**The biaxial strain in the (0001) plane required for a set minimum direct gap in GaP (wurtzite)**

We seek the biaxial strain in the (0001) plane at which GaP (wurtzite) has a minimum direct gap of 1.034 eV, to within 0.030 eV. The minimum direct gap is calculated with LDA using SIESTA. Consider only -1.5, -0.75, 0, +0.75 and +1.5 %, since runs at any other setting are not possible here.

A first calculation at 0 % gives 1.290 eV. Too high. To learn which way to move, a second run follows at +0.75 %, giving 1.157 eV.

The line through the two most recent results meets the target at roughly +1.44 %. Rounded to an available setting, this is +1.5 %, giving 1.026 eV. The tolerance is satisfied, and the search is complete.